### Finding the strain along [100] under uniaxial stress that gives ScNbO4 (Cmmm) a chosen maximum zone-centre phonon frequency without LO shift

The question is which strain along [100] under uniaxial stress brings the maximum zone-centre phonon frequency without LO shift of ScNbO4 (Cmmm) to 767 cm⁻¹, within 2 cm⁻¹. Calculations with PBE in the unnamed plane-wave code answer it. The set of possible settings is limited to -0.75, 0, +0.75 and +1.5 %.

The first run, at 0 %, gives 773 cm⁻¹.
That is too high. The direction is not yet clear, so a second run follows at +0.75 %. It gives 763 cm⁻¹.
No available setting hits 767 cm⁻¹ within the tolerance. The target lies between the results for 0 % and +0.75 %. The closest is +0.75 %, with 763 cm⁻¹. Interpolating linearly between 0 % and +0.75 % gives about +0.45 %.